Among 9 sheets that contain gallium, the search is for a crystal with a band gap of 1.2 eV, allowing 0.1 eV. Each candidate's band gap is computed in turn with r2SCAN+D3(BJ)-ATM in the unnamed code.

Previous calculations have established the mean nearest-neighbour distance of all the candidates, which are summarised in the table below.

```
candidate	form	mean nearest-neighbour distance (Å)
Ga2TeSe	2 layers	2.50
GaS	4 layers	2.33
GaTeCl	2 layers	2.33
GaSbTe2Se	single layer	2.81
GaInTeS	turned 180°, S over Ga	2.59
Li3AlGa2S6	single layer	2.32
GaInTe2	2 layers	2.68
Al2GaInTeSe3	4 layers	2.49
GaSe	3 layers	2.44
```

Earlier results for sheets that contain gallium show that those with a larger mean nearest-neighbour distance mostly have a smaller band gap, and this guides the choice among the candidates.

1. Beginning with GaSbTe2Se, the band gap is found to be 0.0 eV.
2. Since the value is too low, the next candidate should have a smaller mean nearest-neighbour distance. GaInTeS, with 2.59 Å, gives 1.4 eV.
3. Since the value is too high, the next candidate should have a larger mean nearest-neighbour distance. GaInTe2, with 2.68 Å, gives 1.2 eV.

This crystal is therefore the one sought, and the search ends here.